The task is to find which of 10 crystals of space group I4/mmm has a volume per atom of 16.8 Å³, within 0.2 Å³. We calculate the volume per atom one candidate at a time with EAM in LAMMPS.

We have the mean atomic mass for all candidates in advance, as listed here.

| candidate | mean atomic mass (u) |
|---|---|
| ZrPt8 | 183.5 |
| Ag3Au5 | 163.6 |
| NiCu2 | 61.9 |
| Ta8Co | 167.4 |
| Ta4Ag | 166.3 |
| Ni2PdPt | 104.7 |
| W3Mo2 | 148.7 |
| W4Mo3 | 146.2 |
| Au8Pt | 196.8 |
| CuAu2 | 152.5 |

Within crystals of space group I4/mmm, a higher mean atomic mass mostly means a larger volume per atom, as earlier results show. This trend steers the selection.

1. Starting with Ta8Co, we obtain 17.3 Å³.
2. To bring the value down, we pick a crystal with a lower mean atomic mass, CuAu2 at 152.5 u. It gives 15.3 Å³.
3. The straight line through the two latest results hits the target near a mean atomic mass of 163.7 u. Ag3Au5, at 163.6 u, is the nearest remaining choice and returns 16.8 Å³.

That result matches the target within the tolerance, and this crystal is the one the search looks for.